# Finding the share of Se replaced by S that gives ZnCd3Se4 (Pmm2) the wanted density

The question is at which share of Se replaced by S the density of ZnCd3Se4 (Pmm2) reaches 4.5 g/cm³, within 0.1 g/cm³. We answer it with PBE calculations in the unnamed code. Runs exist for 0, 25, 50, 75 and 100 %. Those are the only settings we can pick from.

We start at 75 % and get 4.7 g/cm³. That's over the target, and a single run doesn't show the direction. So we try 50 %, and that gives 4.9 g/cm³.

A linear estimate from the last two points puts the target near 100 %. So we go to 100 %, the closest available setting, and get 4.5 g/cm³. That meets the target of 4.5 g/cm³ within the tolerance. The search took three runs in total.